Screening crystals of four elements by maximum zone-centre phonon frequency without LO shift

Calculations with PBE+D3(BJ), run in CP2K, are used here to find which of 14 crystals of four elements has a maximum zone-centre phonon frequency without LO shift of 168.8 cm⁻¹, within a tolerance of 10.0 cm⁻¹, testing one candidate at a time.

The mean atomic mass needs no new calculation, since it is known for every candidate. Here it is.

```
candidate	structure	mean atomic mass (u)
ZnHgTeSe	R3m	118.1
CdSnTeSe	Pmm2	109.4
Cs2Pb2I3Cl3	P-4m2	116.7
GaIn2Sb2As	Imm2	103.0
AlInSbN	P3m1	69.4
AlInSbP	P3m1	73.6
CdSnBiP	R3m	117.8
Ga2In2Bi3As	R3m	133.9
Al3BSbAs3	Ima2	54.8
Zn4CdTe2S3	R3m	72.5
ZnCdTeSe	Pmm2	96.1
Ag2SnPbSe4	I-4	107.2
In2CuSbS2	I-4m2	79.8
Al2GaSbAs2	Imm2	65.9
```

Earlier results for crystals of four elements show that those with a higher mean atomic mass mostly have a lower maximum zone-centre phonon frequency without LO shift. This trend guides the choice among the candidates. First in line is Al2GaSbAs2, with a result of 352.5 cm⁻¹. To bring the value down toward the target, we take ZnCdTeSe, with a higher mean atomic mass of 96.1 u. Its result is 219.5 cm⁻¹. A linear estimate from the two latest results suggests a mean atomic mass of roughly 107.6 u. Among those not yet tried, Ag2SnPbSe4 is nearest, with 107.2 u. Its result is 209.7 cm⁻¹. The last result lies above the target, which calls for a higher mean atomic mass. The candidate Cs2Pb2I3Cl3, at 116.7 u, yields 209.7 cm⁻¹. Too high, so we move to a higher mean atomic mass. The choice is ZnHgTeSe, whose mean atomic mass is 118.1 u, and its result is 175.5 cm⁻¹. With this, the target of 168.8 cm⁻¹ is met within the tolerance, and the search among the crystals is over.